### The biaxial strain in the (001) plane at which NiW (P4/mmm) reaches a target maximum zone-centre phonon frequency without LO shift

The task is to set the biaxial strain in the (001) plane so that the maximum zone-centre phonon frequency without LO shift of NiW (P4/mmm) is 258.45 cm⁻¹, give or take 2.00 cm⁻¹. We use PBEsol calculations in GPAW. The runs are limited to -3.6, -2.4, -1.2 and 0 %.

We begin with a run at 0 %. It gives 226.11 cm⁻¹. The search started at one end of the range, and the result was too low. That leaves only the settings on one side. I chose -1.2 % for the next run. The result was 237.65 cm⁻¹.

From the last two runs, a straight line puts the target near -3.4 %. We use -3.6 %, which is nearest. This gives 259.73 cm⁻¹. That is close enough to the target of 258.45 cm⁻¹. The search stops here.